## Ge (diamond): adjusting biaxial strain in the (110) plane to reach a target minimum direct gap

The aim is to find the biaxial strain in the (110) plane at which Ge (diamond) has a minimum direct gap of 0.51 eV, to within 0.01 eV. The runs use r2SCAN+D3(BJ) in GPAW. These calculations start from structures that had already been relaxed with r2SCAN. The settings available for the runs are -1.5, -1, -0.5 and 0 %, and no others.

We start at 0 % and get 0.37 eV. The value from the first run, made at the extreme setting, is too low. With only one direction left, we take -1 % next. The result is 0.47 eV. The linear estimate from the last two runs puts the target near -1.40 %. We run at -1.5 %, the closest setting available, and get 0.51 eV. This is within the tolerance, so the search ends here.